# Effect of biaxial strain in the (001) plane on the longitudinal speed of sound of Ge (diamond), with a target value in view

Using PBEsol in Quantum ESPRESSO, I look for the biaxial strain in the (001) plane at which Ge (diamond) reaches a longitudinal speed of sound of 4.84 km/s, within 0.01 km/s. I can run calculations only at the following settings: -2, -1, 0, +1 and +2 %.

I start at 0 % and obtain 4.98 km/s. Too high so far. I probe +1 % to see which way the value moves, and obtain 4.91 km/s. From a straight line through the last two points, the target lies at roughly +2.0 %. I use +2 % and get 4.84 km/s. It matches the target of 4.84 km/s within the tolerance. Search complete.